We search 11 films that contain aluminium for one with an electron affinity of 3.0 eV to within 0.1 eV, running LAK calculations in VASP 6.6.1 one candidate at a time. Structural relaxation was done in a separate step with PBE, ahead of these calculations. For each candidate, the band gap is known from earlier calculations and appears below.

```
candidate          crystal structure                    film  band gap (eV)
Al4InAs2P3(11-20)                R3m                   8.0 Å           1.91
AlInAsP(11-20)                   R3m                   8.2 Å           1.84
Al2InP3(010)                       –  12 Å, P at the surface           1.72
AlGaO3(100)                     C2/m                  11.8 Å           3.81
AlGa2As3(100)                  I-4m2                  10.2 Å           1.36
Al2GaAs2P(100)                  Imm2                   8.0 Å           1.77
Sc2AlN3(001)                    Immm                   9.2 Å           1.22
AlPO4(001)                      P2_1                  13.5 Å           4.97
LaAlO3(100)                   I4/mcm                  10.8 Å           4.27
Al2SbP(11-20)                    R3m                   4.1 Å           2.23
Al2AsP(11-20)                   P3m1                   5.9 Å           1.53
```

We let earlier results for films that contain aluminium guide the choice. In those, the ones with a larger band gap mostly have a smaller electron affinity. The search begins with Al2SbP(11-20), which gives 3.5 eV. Too high. We move to AlGaO3(100), whose band gap is larger at 3.81 eV, and get 3.4 eV. We need to come down, so we try a larger band gap: LaAlO3(100) at 4.27 eV, which gives 2.2 eV. After three runs, the search ends without a match. Judging by the results so far and the rule that guided the search, the crystal we want should have a band gap between 3.81 eV and 4.27 eV, but none of the untried candidates falls in that range. The closest result came from AlGaO3(100), at 3.4 eV.